**Tuning the density of Li2TiWO6 (R3) by pressure**

The aim is to find the pressure that brings the density of Li2TiWO6 (R3) to 5.88 g/cm³, within 0.02 g/cm³. Each run is a PBEsol calculation in VASP 6.6.1. For reference, the available settings are 0, 3, 6 and 9 GPa, and no others.

The search starts at 0 GPa, with a result of 5.43 g/cm³. The current value is too low. From physics, pressure raises the density, so the search steps to 3 GPa. This gives 5.60 g/cm³. A linear estimate from the last two runs puts the target near 7.9 GPa. The closest setting that can be used is 9 GPa, and it gives 5.89 g/cm³. The value is now close enough to 5.88 g/cm³, and the search ends after three runs.